The question here is at which biaxial strain in the (010) plane the volume per atom of Ba2ScNbO6 (Pmm2) comes within 0.04 Å³ of 14.62 Å³. I answered it with r2SCAN calculations in VASP 6.6.1. Calculations are possible at -1.2, 0, +1.2 and +2.4 % only, and at no other setting.

A first calculation at 0 % gives 14.17 Å³. The current value is too low. From physics, stretching a crystal usually gives it more volume. The next setting is therefore +1.2 %, and there the value is 14.40 Å³.

A straight line through the two latest runs points to about +2.3 %. The nearest available setting is +2.4 %, where I obtained 14.64 Å³. I accepted this value, since it lies within the tolerance, and made no further runs.